### Finding the biaxial strain in the (0001) plane that gives ZnCO3 (R-3c) a chosen mean nearest-neighbour distance

Using MACE with MACE-MPA-0, runs at several values of the biaxial strain in the (0001) plane are made until the mean nearest-neighbour distance of ZnCO3 (R-3c) is within 0.0005 Å of 1.4744 Å. Runs are available only at the following settings: -0.8, 0, +0.8 and +1.6 %.

At -0.8 %, the starting point, the result is 1.4649 Å.

Going to 0 % is the natural next step, because the value is too low and stretching a crystal usually moves its atoms apart. The run at 0 % gives 1.4680 Å.

Drawing a straight line through the last two results puts the target near +1.65 %. The closest setting on offer is +1.6 %, and it gives 1.4745 Å.

This result is close enough to the target of 1.4744 Å, and the search stops after three runs.